The question is at which biaxial strain in the (100) plane the mean nearest-neighbour distance of Al2NiPt (Pmn2_1) reaches 2.510 Å, within 0.001 Å. I answered it with SevenNet-0 calculations in SevenNet 0.13.0. Calculations can only be done at -3, -2, -1 and 0 %.

A first calculation at 0 % returns 2.518 Å. So far the value is too high. The next setting follows from the fact that stretching a crystal usually moves its atoms apart, which points to -1 %. Its result is 2.510 Å. That result is within the tolerance of the target, which ends the search.